The question was at which biaxial strain in the (001) plane the Drude plasma energy of ZrN (rock salt) reached 8.98 eV, within 0.01 eV. We answered it with PBEsol calculations in VASP. Runs were possible only at -2.25, -1.5, -0.75 and 0 %.

The first run was at 0 %. It gave 8.93 eV.

The first run sat at the edge of the available settings, and its value came out too low. That left one side to search. −0.75 % came next and gave 8.97 eV. The target was 8.98 eV, and this result fell within the tolerance. The search ended.